## Screening of crystals of space group Ama2 for a given band gap

This section searches 8 crystals of space group Ama2 for a band gap of 1.157 eV ± 0.050 eV. Calculations use PBEsol in the unnamed code, one candidate at a time. Values of the formation energy, known from earlier calculations, are:

| candidate | formation energy (eV/atom) |
|---|---|
| SrTaNO2 | −2.50 |
| Hf3TaSiGe | −0.69 |
| CdCu2SiSe4 | −0.26 |
| Li2HgSiSe4 | −0.71 |
| Al2SnO4 | −2.50 |
| LiVAlP3 | −0.27 |
| GaTlTeSe | −0.42 |
| LiTaGaP3 | −0.35 |

Earlier results for crystals of space group Ama2 show that those with a higher formation energy mostly have a smaller band gap. This guides the choice of candidates. First calculated: Al2SnO4, with a band gap of 3.525 eV. This is too high, so a crystal with a higher formation energy is next: Hf3TaSiGe, with −0.69 eV/atom. It gives 0.000 eV. The value is too low. Li2HgSiSe4, whose formation energy is lower at −0.71 eV/atom, is calculated next and gives 1.128 eV. The crystal sought has been found, after three runs.